**Choice of the thickness of a film with (110) faces for a given mean nearest-neighbour distance of Ti (fcc)**

We search for the thickness of a film with (110) faces that brings the mean nearest-neighbour distance of Ti (fcc) to 2.7379 Å ± 0.0050 Å. All runs use r2SCAN in the unnamed code. Calculations can be done at 4.3, 8.6, 12.9 and 17.2 Å only.

The first run, at 12.9 Å, gives 2.8149 Å. The result exceeds the target. With one point the direction is unknown, so we try 17.2 Å, which gives 2.8397 Å. The last step went the wrong way. The next run is at 8.6 Å, on the other side. It gives 2.7809 Å. The step helped but was not enough. A run further on, at 4.3 Å, gives 2.7347 Å. The target is met within the tolerance, and the search is complete.